## Searching crystals of space group C2/m for a target density

Question: which of 10 crystals of space group C2/m has a density of 11.42 g/cm³, within 0.30 g/cm³? The density is calculated one candidate at a time with PET-OMat-S in UPET.

Candidates with their known mean atomic mass:

\begin{tabular}{lr}
\hline
candidate & mean atomic mass (u) \\
\hline
NaMnO2 & 27.48 \\
Y2ScInN4 & 49.20 \\
AlGaCu2O4 & 35.97 \\
ZrHf2WC4 & 85.01 \\
TaPb2BiO6 & 90.03 \\
TaNbMo2 & 116.44 \\
Mg & 24.30 \\
NaLiNi2O4 & 26.41 \\
BaScGa8 & 74.01 \\
SiO2 & 20.03 \\
\hline
\end{tabular}

Among crystals of space group C2/m, a higher mean atomic mass has mostly gone with a higher density in earlier results. The search uses this to pick candidates. Run 1, BaScGa8: 5.84 g/cm³. Below target. Next is TaNbMo2, with a higher mean atomic mass of 116.44 u: 11.43 g/cm³. The result is close enough to 11.42 g/cm³, and the search ends with this crystal.